We search 10 crystals that contain boron for a minimum direct gap of 4.794 eV, within 0.100 eV. One candidate is calculated at a time, with WC in SIESTA.

Below is the mean nearest-neighbour distance for each candidate. These values come from earlier calculations.

```
candidate,mean nearest-neighbour distance (Å)
BAs (wurtzite),2.07
Sr2MgB2Se6 (C2/m),2.24
Ba2MgB2O6 (R-3m),1.71
B5Sb2P3 (R3m),2.02
B5Sb4As (R3m),2.22
BaSnB2O6 (R-3),1.59
Ba2ZnB2O6 (R-3m),1.71
B2CS (I-42d),1.73
Ba2CaB2O6 (R-3m),1.73
GaBPN (P3m1),1.78
```

Earlier results for crystals that contain boron show that those with a larger mean nearest-neighbour distance mostly have a smaller minimum direct gap. This guides the choice.

The first candidate is Ba2CaB2O6. Its minimum direct gap comes out as 4.415 eV.

Below the target, so we move to a smaller mean nearest-neighbour distance. Ba2MgB2O6 has 1.71 Å and gives 4.756 eV.

This is the one that was looked for. The search stops after two runs.